Here we search for the strain along [0001] under uniaxial stress that brings the mean nearest-neighbour distance of Hg2SeS (P3m1) to 2.557 Å within 0.001 Å, using Stillinger-Weber in LAMMPS. Keep in mind that runs are possible only at -1, 0, +1 and +2 %.

The starting run at 0 % comes out at 2.561 Å.
The current value is too high, and since stretching a crystal usually moves its atoms apart, we choose -1 % for the next run. It yields 2.556 Å.
With this, we are within the tolerance of the target, and no further runs are needed.